The task is to find a biaxial strain in the (0001) plane for Ga2In2Se3S (P3m1). At that biaxial strain in the (0001) plane, the density should be 4.950 g/cm³, within 0.010 g/cm³. Calculations with PET-OMat-S+D3(BJ) in UPET answer this. The settings at which a calculation may be performed are restricted to 0, +1.5, +3 and +4.5 %.

The first run is at 0 %. It gives 5.050 g/cm³. So far the result was too high. It is known that stretching a crystal usually lowers its density. That pointed to +3 % as the next setting. The run gave 4.854 g/cm³. A straight line through the last two runs reaches the target at about +1.5 %. The nearest available setting is +1.5 %. It gives 4.949 g/cm³. The value is close enough to the target. No further runs are needed.